The search ran over 9 crystals that contain tungsten, looking for an elastic constant C12 of 33.2 GPa within 1.0 GPa. Candidates were calculated one after another with rVV10 in the unnamed code. From earlier calculations we already had the formation energy of each candidate, listed below.

| candidate | structure | formation energy (eV/atom) |
|---|---|---|
| W3MoSe8 | P-6m2 | -0.4933 |
| TaWS4 | P-3m1 | -1.0111 |
| NbWSe4 | P-6m2 | -0.6170 |
| WMo3S8 | P-6m2 | -0.9524 |
| WSe2 | P6_3/mmc | -0.4598 |
| TaWTe4 | P-3m1 | -0.0973 |
| Ti3WTe8 | P-6m2 | -0.3872 |
| WTeSe | P6_3mc | -0.1903 |
| Ag2WSe4 | I-42m | -0.1541 |

We relied on a trend from earlier results for crystals that contain tungsten: a higher formation energy mostly came with a lower elastic constant C12.

We picked WTeSe to start with, and it came out at 30.1 GPa.

It was too low, so we went for a crystal with a lower formation energy. That was Ti3WTe8, at -0.3872 eV/atom, and it came out at 30.7 GPa.

Since the result was below the target, we moved to a lower formation energy and took WSe2 (-0.4598 eV/atom), which gave 37.7 GPa.

We stopped the search without a match. Going by the rule that guided it and what we had already computed, the formation energy had to land between -0.4598 eV/atom and -0.3872 eV/atom to reach 33.2 GPa. No candidate we hadn't tried yet sat in that window. Of everything we ran, Ti3WTe8 came closest, with 30.7 GPa.